A crystal is sought among 10 crystals that contain gallium whose elastic constant C33 lies within 9.00 GPa of 119.07 GPa. The candidates are calculated in turn with PBEsol, run in the unnamed plane-wave code. For each candidate, the table lists the formation energy obtained in earlier calculations.

| candidate | structure | formation energy (eV/atom) |
|---|---|---|
| Zn2GaPN4 | I-4 | -0.54 |
| Al2Ga4As3P3 | P3m1 | -0.38 |
| BaMgGa | P4/nmm | -0.33 |
| NbGaRhRu | P4mm | -0.46 |
| Al3GaInSb5 | R3m | -0.10 |
| GaIn5SbP5 | P3m1 | -0.16 |
| GaAgO2 | R-3m | -1.30 |
| GaIn2Bi3 | I-4m2 | 0.06 |
| TiGa2Ag | I-4m2 | -0.21 |
| Ga3In2N5 | I-4m2 | -0.30 |

For crystals that contain gallium, earlier results suggest that a higher formation energy usually comes with a lower elastic constant C33, so the choice follows that trend.

The search begins with GaAgO2, and the result is 438.85 GPa.

The value is too high. Moving to a higher formation energy, we calculate BaMgGa, whose formation energy is -0.33 eV/atom, and obtain 33.85 GPa.

Joining the last two results by a straight line gives a formation energy of about -0.53 eV/atom for the target. Among those left, Zn2GaPN4 is closest, at -0.54 eV/atom, and it gives 276.37 GPa.

A straight line through the last two results puts the target at a formation energy of about -0.40 eV/atom. Of the remaining candidates, Al2Ga4As3P3 comes nearest (-0.38 eV/atom) and gives 169.29 GPa.

Taken together, the results so far and the rule that guided the search place the wanted crystal at a formation energy between -0.38 eV/atom and -0.33 eV/atom. None of the untried candidates falls in that range, so the search ends without a match. The closest result was that of Al2Ga4As3P3, at 169.29 GPa.